## Pressure needed for a given lattice parameter c in Zr2Ti3N5 (R-3m)

We search for the pressure that brings the lattice parameter c of Zr2Ti3N5 (R-3m) to 37.50 Å. The tolerance is 0.01 Å. All runs use PBEsol in VASP 6.6.1. Calculations can be done for 0, 1.5, 3, 4.5 and 6 GPa and for no other setting.

First run: at 0 GPa, the value is 37.63 Å.

The current value is too high. The next setting follows from physics, because pressure usually shortens the lattice parameters. We choose 1.5 GPa. It yields 37.57 Å.

The last two runs, joined by a straight line, hit the target near 3.2 GPa. The closest available setting is 3 GPa, which gives 37.51 Å.

This is close enough to the target of 37.50 Å. The search is complete.

All runs described above are listed here in order.

| pressure (GPa) | c (Å) |
|---|---|
| 0 | 37.63 |
| 1.5 | 37.57 |
| 3 | 37.51 |